Tuning the electron affinity of HfMoO5 (Pmn2_1) by thickness of a film with (100) faces

The question is at which thickness of a film with (100) faces the electron affinity of HfMoO5 (Pmn2_1) reaches 3.429 eV, within 0.060 eV. We answer it with PBE0@PBE calculations in GPAW. All structures come from a preceding relaxation carried out with PBEsol. Each run must use one of the settings 3.8, 5.7, 7.7 and 9.6 Å. Other settings are not available.

We begin with 7.7 Å, which yields 4.068 eV. The value is above the target. A single run does not show the direction, so we try 5.7 Å next and obtain 3.570 eV. Right direction, not far enough. A run at 3.8 Å gives 3.427 eV. The result is within the tolerance, which completes the search. In total we made three runs.